The strain along [1-100] under uniaxial stress at which TiMoSe2S2 (P3m1) attains a given mean nearest-neighbour distance

The strain along [1-100] under uniaxial stress is sought at which TiMoSe2S2 (P3m1) has a mean nearest-neighbour distance of 2.448 Å, within 0.001 Å, using calculations with PBE+D3(BJ) in VASP 6.6.1. No settings other than -1.5, -1, -0.5 and 0 % were accessible to the calculations.

The initial run at -1 % yields 2.445 Å. Since stretching a crystal usually moves its atoms apart and the present value is too low, 0 % is the natural next setting. It yields 2.451 Å. Drawn through the last two runs, a straight line meets the target at about -0.50 %. The next run is at -0.5 %, the nearest setting, and gives 2.448 Å. This falls within the tolerance, which concludes the search.

All runs are collected in the table below, in chronological order.

```
strain (%)  mean nearest-neighbour distance (Å)
-1                                        2.445
0                                         2.451
-0.5                                      2.448
```